# Minimum direct gap of Sc2AlGaO6 (Cm) as a function of pressure

At which pressure does the minimum direct gap of Sc2AlGaO6 (Cm) reach 2.94 eV, within 0.02 eV? PBEsol calculations in VASP are used to find out. No settings other than 0, 4, 8 and 12 GPa can be run.

The first run, at 0 GPa, gives 2.85 eV. Too low a value from the first run, made at the outermost setting, leaves one side to search. Running 8 GPa next yields 3.03 eV. A straight line through the last two runs reaches the target at about 4.0 GPa. The nearest available setting is 4 GPa, which gives 2.93 eV. The tolerance is met, and the search concludes.